The band gap of crystals of space group C222_1 and the search for a target value

Here 10 crystals of space group C222_1 are screened for a band gap of 2.474 eV, within 0.100 eV. The band gap of each candidate is computed separately with LDA in GPAW 26.7.0. The structures were not relaxed at the level used here. They were relaxed beforehand with r2SCAN. The mean atomic mass of each candidate is already known and listed below.

```
candidate    mean atomic mass (u)
AlGa2AsN2                   44.89
AlGa2In2Sb5                100.49
SnO2                        50.24
SiSe2                       62.01
SiS2                        30.74
AlGa2AsP2                   50.55
TiVW2N2                     82.42
AlPO4                       20.33
Hg3Te2Se                   155.99
AlGa2Sb2As                  80.81
```

Earlier results for crystals of space group C222_1 show that those with a higher mean atomic mass mostly have a smaller band gap. This guides the choice of candidates.

The first candidate, SiSe2, gives 1.836 eV.

Since the result is too low, AlGa2AsN2 is chosen next for its lower mean atomic mass of 44.89 u. It yields 0.977 eV.

The result for AlGa2AsN2 runs against the expected trend. Thus the mean atomic mass is not the only factor. Being below the target, this calls for a candidate with a lower mean atomic mass. AlPO4, at 20.33 u, gives 5.477 eV.

Line through the last two results: mean atomic mass ≈ 36.72 u. Nearest candidate left is SiS2 at 30.74 u. It gives 2.514 eV.

The result meets the target of 2.474 eV within the tolerance. This crystal is the one sought, and the search ends after four runs.